### The mean nearest-neighbour distance of crystals that contain silver and the search for a given value

Which of 15 crystals that contain silver has a mean nearest-neighbour distance of 2.6912 Å, within 0.0300 Å? To find out, I calculated the mean nearest-neighbour distance of the candidates one at a time with MACE-MPA-0 in MACE.

The known values of mean atomic mass for the candidates are these:

| candidate | structure | mean atomic mass (u) |
|---|---|---|
| CoCu2Ag3Sn6 | P-3m1 | 102 |
| InAgW2O8 | P2/c | 60 |
| Mg2Cd2AgAu | P-6m2 | 96 |
| In3NiAg | P3m1 | 102 |
| AgAuPd2Sn | P3m1 | 127 |
| YAg3Si2 | P6/mmm | 78 |
| InAgBr2 | P-3m1 | 96 |
| InAgAsCl | R3m | 83 |
| Ag2SnPbO4 | P-6m2 | 76 |
| ZnAg2O2 | P2_1/c | 63 |
| AgRu | Pmmn | 104 |
| NiCu2Ag | R3m | 73 |
| Li4AlCu2Ag | R-3m | 36 |
| Cu2Ag2BrCl3 | Pmm2 | 66 |
| Ag6SbAsO8 | P23 | 61 |

To choose the next candidate, I relied on earlier results for crystals that contain silver: those with a higher mean atomic mass mostly show a larger mean nearest-neighbour distance.

The first calculation, for AgAuPd2Sn, gave 2.7248 Å. Since this exceeds the target, I turned to a crystal with a lower mean atomic mass, namely AgRu (104 u), and obtained 2.7130 Å. This is the crystal I was looking for, so the search ends here.